The target is a mean nearest-neighbour distance of 2.0581 Å for Si3C (P3m1), within 0.0010 Å. I varied the biaxial strain in the (0001) plane and calculated each setting with r2SCAN in VASP 6.6.1. The settings available to me are -1.2, 0, +1.2 and +2.4 %, and nothing in between.

I started at 0 %. That gives 2.0442 Å. Right now the value is too low. Since stretching a crystal usually moves its atoms apart, I moved to +2.4 %. The value there is 2.0578 Å. This hits the target: +2.4 % gives 2.0578 Å.